Among 8 sheets that contain zinc, we looked for one with an energy above the bulk of 0.46 J/m², allowing 0.02 J/m², and evaluated the candidates one by one with PET-OMAD-S+D3(BJ) in UPET 0.3.1. Earlier calculations provide the layer spacing for the candidates, as summarised in the table.

| candidate | form | layer spacing (Å) |
|---|---|---|
| ZnBi2Se4 | 2 layers | 12.2721 |
| Zn2PBr | 3 layers | 6.5350 |
| ZnGa2S4 | 2 layers | 11.8282 |
| ZnCl2 | 3 layers | 5.2300 |
| MgZnCl4 | 2 layers | 5.6971 |
| Zn2NCl | 2 layers | 6.3568 |
| Zn2In2S5 | 2 layers | 15.0209 |
| Zn2AsBr | 3 layers | 6.5613 |

In earlier results for sheets that contain zinc, the energy above the bulk was mostly higher where the layer spacing was larger. The search uses this as a guide. For ZnBi2Se4, the first candidate, the energy above the bulk is 0.69 J/m². Since the result is too high, we chose Zn2AsBr, whose layer spacing is smaller at 6.5613 Å, and obtained 0.45 J/m². That is close enough to the target, 0.46 J/m², and the search ends with this crystal after two runs.